For CdSO4 (Pmn2_1), the question is which strain along [001] under uniaxial stress gives a volume per atom of 12.92 Å³, with a tolerance of 0.02 Å³. The runs use PBE in VASP 6.6.1. Calculations are available only at -4.5, -3, -1.5 and 0 %.

A first run at 0 % yields 13.03 Å³. The value found up to this point is too high. Stretching a crystal usually gives it more volume, so the search moves to −1.5 %, where the result is 12.92 Å³. The result is within the tolerance, and with that the search is complete after two runs.